We search 11 crystals with the half-Heusler structure for a minimum direct gap of 3.187 eV. The tolerance is 0.100 eV. Candidates are calculated one at a time with SCAN in VASP 6.6.1.

Earlier calculations give the volume per atom of each candidate. The table lists these values.

| candidate | volume per atom (Å³) |
|---|---|
| ZrPtGe | 19.14 |
| TiNiGe | 14.58 |
| LiMgP | 17.74 |
| LiMgAs | 19.39 |
| LiMgN | 10.09 |
| ThPdSn | 25.57 |
| ThNiSn | 23.20 |
| HfNiSi | 15.58 |
| LuAuSn | 23.31 |
| ScAuSn | 22.03 |
| TiNiSn | 16.90 |

Among crystals with the half-Heusler structure, a larger volume per atom mostly goes with a smaller minimum direct gap. Earlier results show this. It guides which candidate to try next. The first candidate is HfNiSi. Its minimum direct gap comes out as 1.340 eV. Below the target, so we move to a smaller volume per atom. LiMgN (10.09 Å³) yields 3.131 eV. The target was 3.187 eV. This crystal meets it, so the search stops here.